Finding the pressure that gives Mg (hcp) a chosen Young's modulus

At what pressure does Mg (hcp) reach a Young's modulus of 53.34 GPa, to within 0.40 GPa? Calculations with PBEsol in Quantum ESPRESSO answer this. The runs are restricted to 0, 0.5, 1 and 2 GPa. No other settings can be used.

Starting at 1 GPa, the result is 55.56 GPa. Too high, then, and with one run there is no telling which direction helps. A run at 0.5 GPa follows and yields 53.52 GPa. That is within the tolerance, and the search is complete.